### Locating a target surface energy within films that contain aluminium

From a set of 12 films that contain aluminium, a crystal with a surface energy of 0.585 J/m², within 0.060 J/m², is to be found by successive SevenNet-0+D3(BJ) calculations with SevenNet.

For each candidate, the mean nearest-neighbour distance obtained in earlier calculations is summarised in the table below.

| candidate | crystal structure | film | mean nearest-neighbour distance (Å) |
|---|---|---|---|
| LiAlO2(11-20) | R-3m | 8.4 Å | 1.8845 |
| ScAlInN3(11-20) | P3m1 | 9.4 Å | 2.0336 |
| GaAlSb2(11-20) | P3m1 | 6.5 Å | 2.6496 |
| Al2AsP(11-20) | P3m1 | 3.9 Å | 2.3610 |
| Al4C3(10-11) | R-3m | 11.5 Å | 1.9593 |
| AlGaInP3(010) | Cm | 5.9 Å | 2.3671 |
| AlIn2SbAs2(010) | Imm2 | 8.7 Å | 2.5888 |
| AlGaO3(11-20) | R3c | 4.9 Å | 1.8401 |
| ScAl3N4(11-20) | P3m1 | 8.0 Å | 1.8725 |
| GaAlN2(110) | P4/mmm | 4.1 Å | 2.0326 |
| GaAlP2(11-20) | P3m1 | 3.8 Å | 2.3203 |
| Sc3AlIn2N6(100) | C2/m | 20.3 Å | 2.1616 |

Candidates are selected on the basis that, for films that contain aluminium, earlier results mostly link a larger mean nearest-neighbour distance with a lower surface energy.

The first candidate, GaAlP2(11-20), yields a surface energy of 0.869 J/m².

The result lies above the target, and the next candidate is therefore AlGaInP3(010), whose mean nearest-neighbour distance is larger at 2.3671 Å. A value of 0.949 J/m² is obtained.

Contrary to expectation, the result for AlGaInP3(010) departs further from the target. The mean nearest-neighbour distance thus provides only a partial guide, and the search goes on. As the result is too high, AlIn2SbAs2(010) is calculated next, its mean nearest-neighbour distance of 2.5888 Å being larger. It yields 0.613 J/m².

The target of 0.585 J/m² is thus met by this crystal, and no further candidates were examined.